## Finding the strain along [0001] under uniaxial stress at which Cd6TeSe3S2 (P31m) reaches a target volume per atom

Question: at which strain along [0001] under uniaxial stress does the volume per atom of Cd6TeSe3S2 (P31m) reach 28.04 Å³, within 0.02 Å³? Calculations with PBEsol in VASP answer it. Runs are possible only at -1.2, 0, +1.2 and +2.4 %.

A run at −1.2 % opens the search with 27.80 Å³. With the value too low, the search turns to +1.2 %, because stretching a crystal usually gives it more volume. The run gives 28.04 Å³. At +1.2 %, with 28.04 Å³, the target of 28.04 Å³ is met. The search takes two runs.